At which share of Zn replaced by Be does the Young's modulus of ZnSe (zinc blende) reach 103.05 GPa? A deviation of 3.00 GPa is allowed. The runs use LDA in VASP. The settings at which a calculation may be performed are restricted to 0, 25, 50, 75 and 100 %.

The search begins at 0 %. There the value is 82.42 GPa.

An end setting was tried first, and the value was too low. The remaining settings all lie on one side of it. Next comes 25 %, which gives 89.28 GPa.

A linear estimate from the last two runs points to about 75 %. The run at 75 % is the nearest possible. Its value is 118.46 GPa.

A linear estimate puts the target near 49 %. The nearest setting available is 50 %. There the result is 104.00 GPa.

This result is within the tolerance. In total the search used four runs.